The aim here is to find the strain along [001] under uniaxial stress at which ZrHf3S8 (C2/m) has a volume per atom of 22.33 Å³, to within 0.01 Å³, using CHGNet 0.3.0+D3(BJ) in the chgnet package. The calculations are limited to a fixed set of settings, namely 0, +1, +2 and +3 %.

A first calculation at 0 % yields 22.10 Å³. So far the value is too low. Since stretching a crystal usually gives it more volume, the next run moves to the side that this points to, with +2 %, and gives 22.24 Å³.

A straight line through the last two runs reaches the target at about +3.3 %. The nearest available setting is +3 %, which gives 22.33 Å³. This is close enough to the target of 22.33 Å³, within the tolerance, and the search ends after three runs.

The runs discussed so far are gathered below, listed in the sequence in which they were done.

| strain (%) | volume per atom (Å³) |
|---|---|
| 0 | 22.10 |
| 2 | 22.24 |
| 3 | 22.33 |